## A chosen strain normal to the plane for SrNi2As2 (I4/mmm), reached by varying the biaxial strain in the (001) plane

The question is at what biaxial strain in the (001) plane the strain normal to the plane of SrNi2As2 (I4/mmm) equals -1.85 %, give or take 0.40 %. Each run is a MACE-MPA-0 calculation in MACE. Calculations can be done at -2.4, -1.2, +1.2 and +2.4 % and at no other setting.

The search begins at -1.2 %, with a result of 2.19 %. The value so far is too high. Since a crystal that is stretched in a plane usually gets thinner across it, the next setting to try is +2.4 %. It gives -2.93 %. A straight line through the last two runs reaches the target at about +1.6 %. The nearest available setting is +1.2 %, which gives -1.63 %. With -1.63 % at +1.2 %, the target is met after three runs.